Which of these 9 crystals of space group I-4m2 has a Young's modulus of 75 GPa, within 7 GPa? We calculate the Young's modulus one candidate at a time with SevenNet-l3i5 in SevenNet. Earlier calculations provide the volume per atom for every candidate, listed in the following table.

| candidate | volume per atom (Å³) |
|---|---|
| ZrHf2TaN4 | 11.57 |
| HfSi2SnO8 | 11.00 |
| ZrSi2SnO8 | 11.18 |
| TiSi2SnO8 | 10.46 |
| Si2Sn3C | 23.36 |
| Ce2SiSnO8 | 14.30 |
| BeCd2Se2S | 24.20 |
| Si2Ge3C | 18.47 |
| Zn5Te4Se | 28.32 |

For crystals of space group I-4m2, earlier results point to a pattern: when the volume per atom is larger, the Young's modulus is mostly lower. We choose candidates with that in mind. We start with ZrSi2SnO8: 224 GPa. Too high, which points to a larger volume per atom. BeCd2Se2S, at 24.20 Å³, gives 52 GPa. A straight line through the last two results puts the target at a volume per atom of about 22.46 Å³. The nearest remaining candidate is Si2Sn3C, at 23.36 Å³, and it gives 66 GPa. The result falls short, so we pick Si2Ge3C, whose volume per atom is smaller at 18.47 Å³. We get 89 GPa. After four runs, the picture is this: the rule points to a volume per atom somewhere from 18.47 Å³ to 23.36 Å³, and we have no untried candidate inside that range. The nearest result came from Si2Sn3C, with 66 GPa.